This brief records a search for the strain along [001] under uniaxial stress that brings the volume per atom of WS2 (P2_1/c) to 16.523 Å³, to within 0.020 Å³, using PBEsol as implemented in GPAW. Results can be obtained at -3, -2, -1 and 0 %. Intermediate or additional settings are not available.

A first calculation is made at 0 %, with the result 16.726 Å³.

At this stage the result is too high. It is known that stretching a crystal usually gives it more volume. The search therefore moves to -1 %, where the value is 16.598 Å³.

From the last two runs, a linear estimate puts the target at approximately -1.6 %. The nearest setting that can be used is -2 %, which gives 16.475 Å³.

The results for the adjacent settings -2 % and -1 % enclose the target of 16.523 Å³, yet both lie outside the tolerance. The search thus ends without a match. The better of the two is -2 %, at 16.475 Å³. Linear interpolation between the results indicates a crossing at about -1.6 %.